Search for the pressure that yields a specified density in MgAlInO4 (R3m)

The question addressed here is which pressure yields a density of 4.91 g/cm³ for MgAlInO4 (R3m), within 0.01 g/cm³. It is answered by PET-OMat-S calculations in UPET. The settings accessible to the calculations are restricted to 0, 2, 4 and 6 GPa.

At 0 GPa, a value of 4.73 g/cm³ is obtained. It is known that pressure raises the density. With the value so far too low, 4 GPa was therefore calculated next, giving 4.85 g/cm³.

A straight line through the last two results reaches the target at about 6.0 GPa. The nearest available setting, 6 GPa, gives 4.91 g/cm³. The result therefore agrees with the target of 4.91 g/cm³ within the tolerance, so no further runs were made. In total, three runs were required.